Target: a formation energy of -2.4852 eV/atom (tolerance 0.1000 eV/atom) among 13 crystals that contain vanadium. I run PBEsol in SIESTA on one candidate after another.

The candidates with their known mean atomic mass:

```
candidate,mean atomic mass (u)
VRu3 (Cu3Au type),89
V2NiPt3Si2 (Pm),100
HfVP2 (Imm2),73
V2Al (I4/mmm),43
VO2 (Pnma),28
NbV3W2C3 (R3),72
NbVW2 (Cm),128
Ca2VFeO6 (P4/mmm),28
NbV2W3 (Cmmm),124
TaVPC (P-6m2),69
VWCN (I-4m2),65
Ti2NbVSi4 (Pmm2),44
HfV3C4 (Pm-3m),47
```

Earlier results for crystals that contain vanadium show that those with a higher mean atomic mass mostly have a higher formation energy. I use this to choose the next candidate.

1. First candidate: V2Al. Its formation energy comes out as -0.1832 eV/atom.
2. Too high. I switch to a lower mean atomic mass, choosing VO2 at 28 u: -2.4593 eV/atom.

That is the one. I stop here.